Using VASP with PBEsol, we determined which pressure brings the band gap of SiS2 (P3_221) to 2.24 eV, allowing a deviation of 0.02 eV. Runs are available at 0, 1.5, 3 and 4.5 GPa and at no other settings.

Starting at 3 GPa, we obtain 1.96 eV.

The result is under the target. A second calculation at 1.5 GPa, performed to find out which direction to follow, gives 2.10 eV.

A straight line through the last two runs reaches the target at about 0.0 GPa. The nearest available setting is 0 GPa, which gives 2.25 eV.

This lies within the tolerance, and the search ends here.